## Adjusting pressure to reach a target mean nearest-neighbour distance for CaTi2PbSO5 (Amm2)

This search looks for the pressure at which the mean nearest-neighbour distance of CaTi2PbSO5 (Amm2) equals 2.0371 Å within 0.0020 Å. Each run is a PET-OMat-S calculation in UPET 0.3.1. Runs are possible at 0, 2.5, 5 and 10 GPa, and at no settings outside this list.

The run at 2.5 GPa comes first and gives 2.0264 Å. At this point the result was too low. It is known that pressure usually brings the atoms closer together, so the next run used 0 GPa and gave 2.0359 Å. That is within the tolerance, so the search stops here.